Searching films that contain sulfur for a target minimum direct gap

In this example we search 10 films that contain sulfur for a minimum direct gap of 0.512 eV, allowing 0.030 eV, and we calculate the minimum direct gap of one candidate at a time with PBE+D3 in SIESTA 5.4.2. From earlier calculations we already know the mean nearest-neighbour distance of each candidate, as listed in the following table.

```json
[
  {"candidate": "Cd4SeS3(010)", "crystal structure": "Cm", "film": "10.6 Å", "mean nearest-neighbour distance (Å)": 2.53},
  {"candidate": "BaAg2S2(11-20)", "crystal structure": "P-3m1", "film": "8.8 Å", "mean nearest-neighbour distance (Å)": 2.66},
  {"candidate": "CdHgTeS(11-20)", "crystal structure": "R3m", "film": "6.6 Å", "mean nearest-neighbour distance (Å)": 2.61},
  {"candidate": "BaSnS2(010)", "crystal structure": "P2_1/c", "film": "6.0 Å", "mean nearest-neighbour distance (Å)": 2.73},
  {"candidate": "CdHgSeS(11-20)", "crystal structure": "R3m", "film": "4.2 Å", "mean nearest-neighbour distance (Å)": 2.54},
  {"candidate": "Zn3Te2S(10-10)", "crystal structure": "–", "film": "11 Å, S at the surface", "mean nearest-neighbour distance (Å)": 2.48},
  {"candidate": "NaBiS2(11-20)", "crystal structure": "R-3m", "film": "6.0 Å", "mean nearest-neighbour distance (Å)": 2.81},
  {"candidate": "Zn5Se3S2(110)", "crystal structure": "–", "film": "10 Å, S at the surface", "mean nearest-neighbour distance (Å)": 2.38},
  {"candidate": "CdS(110)", "crystal structure": "zinc blende", "film": "6.2 Å", "mean nearest-neighbour distance (Å)": 2.51},
  {"candidate": "CdSO4(100)", "crystal structure": "Pmn2_1", "film": "6.6 Å", "mean nearest-neighbour distance (Å)": 1.63}
]
```

For films that contain sulfur, earlier results suggest that the mean nearest-neighbour distance and the minimum direct gap tend to move in opposite directions: a larger mean nearest-neighbour distance mostly comes with a smaller minimum direct gap. This helps us choose among the candidates.

Our first choice is BaAg2S2(11-20), for which we obtain 1.283 eV.

As the last result is too high, we pick NaBiS2(11-20), whose mean nearest-neighbour distance of 2.81 Å is larger, and find 0.503 eV.

That falls within the tolerance, so the search ends here with this crystal after two runs.